Solution sheet: band gap of crystals that contain barium

We look for a crystal with a band gap of 2.00 eV, allowing 0.20 eV. There are 12 candidates, all crystals that contain barium. The calculations use PBE+D4 in CP2K, one candidate at a time. The structures come from an earlier relaxation with PBEsol. The mean atomic mass of each candidate is already known:

| candidate | mean atomic mass (u) |
|---|---|
| BaGa2As2 (P2_1/c) | 85.32 |
| BaMg2As2 (P-3m1) | 67.16 |
| BaCu2S2 (I4/mmm) | 65.71 |
| BaAlBO3F2 (P-62c) | 32.64 |
| BaGa4 (I4/mmm) | 83.24 |
| Ba2ZnSb2 (Ibam) | 116.71 |
| BaAlPO3F2 (P-62c) | 35.16 |
| BaAlAsO3F2 (P-62c) | 40.65 |
| Ba2Cu2SbP (P-6m2) | 92.41 |
| BaAl4 (I4/mmm) | 49.05 |
| BaAlGaO3F2 (P-62c) | 40.00 |
| Ba2ZnBi2 (Ibam) | 151.60 |

For crystals that contain barium, those with a higher mean atomic mass mostly have a smaller band gap. This guides the choice.

1. Start with BaGa4. The result is 0.00 eV.
2. Below the target. The next candidate, BaAl4, has a lower mean atomic mass of 49.05 u. It gives 0.00 eV.
3. The result is below the target. We pick a crystal with a lower mean atomic mass. This is BaAlBO3F2, at 32.64 u. It gives 6.52 eV.
4. Draw a straight line through the last two results. It meets the target at a mean atomic mass of about 44.02 u. So we try BaAlAsO3F2, whose mean atomic mass is 40.65 u. It gives 2.36 eV.

Step back over the results. The rule and the values so far bound the mean atomic mass from 40.65 u to 49.05 u. No untried candidate fits inside these bounds. Best value reached: 2.36 eV, for BaAlAsO3F2. Runs made in total: four runs.